Among 9 crystals that contain aluminium, the search looks for one with a Fermi velocity of 15.3 ×10⁵ m/s, within 0.2 ×10⁵ m/s. Each candidate is calculated separately with SCAN in GPAW 26.7.0. These calculations start from structures relaxed with another method, PBE.

Already known for every candidate is the mean atomic mass, listed here:

```
candidate	mean atomic mass (u)
AlIn (P4/mmm)	70.90
Al2CuAg (Heusler)	56.34
AlCuO2 (P3m1)	30.63
Al2CoCu (Heusler)	44.11
Cr2Al (I4/mmm)	43.66
VAl (P4/mmm)	38.96
AlCo (CsCl type)	42.96
TiAl (P4/mmm)	37.42
Al3Co (P4/mmm)	34.97
```

Earlier results for crystals that contain aluminium show that those with a higher mean atomic mass mostly have a higher Fermi velocity. The search uses this to choose the next candidate.

1. For Al3Co, the first candidate, the result is 6.4 ×10⁵ m/s.
2. The result is too low, so the next candidate has a higher mean atomic mass: Al2CuAg, with 56.34 u. It gives 9.2 ×10⁵ m/s.
3. Too low. The next candidate, AlIn, has a higher mean atomic mass of 70.90 u and gives 15.2 ×10⁵ m/s.

This crystal is the one that was looked for, and the search ends after three runs.